Using PET-OMat-S in UPET 0.3.1, I went through 12 crystals of space group P3m1 one at a time to find one with a longitudinal speed of sound of 2.8 km/s, allowing 0.1 km/s. The table below lists the mean nearest-neighbour distance of each candidate, taken from earlier calculations.

```
candidate   mean nearest-neighbour distance (Å)
Zn3HgSeS3                                 2.405
HfMoCN                                    2.195
AlBAsN                                    1.810
ZrMo2CN2                                  2.180
HgCdTe2                                   2.876
Al3CuAg                                   2.526
MoSiC2                                    1.931
CoCuAg                                    2.571
Al2InSb3                                  2.722
AlIn5As3P3                                2.570
TaV2SiC2                                  2.165
Co2IN                                     2.006
```

For crystals of space group P3m1, a larger mean nearest-neighbour distance had mostly gone with a lower longitudinal speed of sound in earlier results. I chose candidates with that in mind.

The search began with TaV2SiC2, for which I got 7.0 km/s.

Too high, so I moved to a larger mean nearest-neighbour distance and tried HgCdTe2, whose mean nearest-neighbour distance is 2.876 Å. The result was 2.8 km/s.

That was within the tolerance of the target, so this crystal was the one I was looking for.